The aim is a crystal with an effective electron mass of 0.44 mₑ, within 0.01 mₑ, chosen from 10 crystals of space group C2/m that contain chlorine. Candidates are calculated one by one with PBEsol in GPAW. The table below lists the band gap of every candidate, taken from earlier calculations.

<table>
<tr><th>candidate</th><th>band gap (eV)</th></tr>
<tr><td>Na3ClF2</td><td>4.9</td></tr>
<tr><td>Rb6Br5Cl</td><td>4.1</td></tr>
<tr><td>Li2Cu2AgCl5</td><td>1.1</td></tr>
<tr><td>Rb2K3Cl5</td><td>5.0</td></tr>
<tr><td>Cu2Ag3Cl5</td><td>0.6</td></tr>
<tr><td>Na5Br2Cl3</td><td>4.5</td></tr>
<tr><td>Na2Ag3Cl5</td><td>1.6</td></tr>
<tr><td>Li4BrCl3</td><td>5.4</td></tr>
<tr><td>Rb12IBr10Cl</td><td>3.8</td></tr>
<tr><td>Na6I5Cl</td><td>3.5</td></tr>
</table>

Among crystals of space group C2/m that contain chlorine, a larger band gap has mostly gone with a larger effective electron mass in earlier results, so I let that steer the search.

I start with Rb12IBr10Cl, whose effective electron mass comes out at 0.31 mₑ. That is too low, so I turn to a crystal with a larger band gap: Li4BrCl3, at 5.4 eV. It gives 0.44 mₑ. That meets the target 0.44 mₑ within the tolerance, so the search ends with this crystal.